At what strain along [001] under uniaxial stress does the band gap of SnO2 (rutile) reach 0.91 eV, within 0.01 eV? Calculations with PBEsol in GPAW 26.7.0 answer this question. Runs are possible at -3, -2, -1 and 0 % and at no other setting.

A first calculation at -2 % gives 1.05 eV. This is too high. One run does not show which way to go, so a second run follows at -3 %. It gives 1.12 eV. A linear estimate from the last two runs puts the target near 0.0 %. We run at 0 %, the closest available setting, and obtain 0.91 eV. This lies within the tolerance. The search ends here.